Calculations with PBE+D4 in CP2K are used to find, among 14 crystals of four elements, one whose minimum direct gap is 1.1 eV within 0.2 eV. Candidates are taken one at a time. All crystal structures were relaxed beforehand with PBEsol. For every candidate, the mean atomic mass is known in advance:

```
candidate	mean atomic mass (u)
MgZn2CdO4 (P3m1)	41.4
KCaLuH6 (P-6m2)	28.9
Ba2CaB2O6 (C2/m)	39.3
Rb2MgZnF6 (P4/mmm)	37.5
KLuMgH6 (P3m1)	27.2
AlGaIn6N8 (P3m1)	56.1
Cd6TeSe2S3 (Cm)	88.0
K2GaAgCl6 (Fm-3m)	46.8
K2GaInCl6 (Fm-3m)	47.5
MgZnCd2O4 (P3m1)	47.3
Al3InAs3P (Pm)	56.4
KNaH2O2 (Pm)	16.0
AlGaIn3N5 (Cm)	51.1
Na3As2PI2 (Fmm2)	62.9
```

Among crystals of four elements, a higher mean atomic mass has mostly gone with a smaller minimum direct gap in earlier results, and the choice of candidates is guided by this.

For Rb2MgZnF6, the first candidate, the minimum direct gap comes out at 6.1 eV.

The result is above the target, which points to a crystal with a higher mean atomic mass. Cd6TeSe2S3, whose mean atomic mass is 88.0 u, gives 0.5 eV.

That falls short, so the next candidate is Na3As2PI2, with a lower mean atomic mass of 62.9 u. The calculation gives 1.1 eV.

This crystal matches the target within the tolerance and is the one sought.